Search among crystals of the NiAs type for a target Young's modulus

This search looked among 16 crystals of the NiAs type for one with a Young's modulus of 126 GPa, within 10 GPa, calculating one candidate after another with PBEsol in VASP.

The table below lists the volume per atom of each candidate, taken from earlier calculations.

| candidate | volume per atom (Å³) |
|---|---|
| AlAg | 16.25 |
| NbP | 15.74 |
| SrO | 16.65 |
| TiSi | 16.41 |
| RhSn | 18.78 |
| FeSi | 10.95 |
| CoRh | 12.26 |
| AuSn | 22.54 |
| ZnTe | 22.89 |
| BaO | 19.86 |
| InSn | 28.32 |
| CoAs | 13.22 |
| TaAs | 16.98 |
| BeTe | 18.75 |
| GaN | 9.64 |
| PdTe | 21.04 |

Earlier results for crystals of the NiAs type showed that those with a larger volume per atom mostly had a lower Young's modulus. This guided the choice of candidates.

First, GaN was calculated: 147 GPa. Too high, so the search moved to a larger volume per atom, choosing CoRh at 12.26 Å³. It gave 300 GPa. Against the rule of thumb, CoRh took the result further from the target. The volume per atom was clearly not the only factor, and the search continued. Being too high, the result pointed to a larger volume per atom. BaO (19.86 Å³) was calculated next and gave 80 GPa. Drawing a straight line through the last two results gave a volume per atom of about 18.27 Å³. BeTe, at 18.75 Å³, was closest among those left and gave 61 GPa. With BeTe, the result moved away from the target despite its volume per atom. The rule of thumb did not hold here, and the search went on. Being too low, the result pointed to a smaller volume per atom. NbP (15.74 Å³) was calculated next and gave 290 GPa. This was too high, so a crystal with a larger volume per atom came next: SrO, whose volume per atom was 16.65 Å³. It gave 124 GPa. Its result matched 126 GPa within the tolerance, which made it the crystal looked for.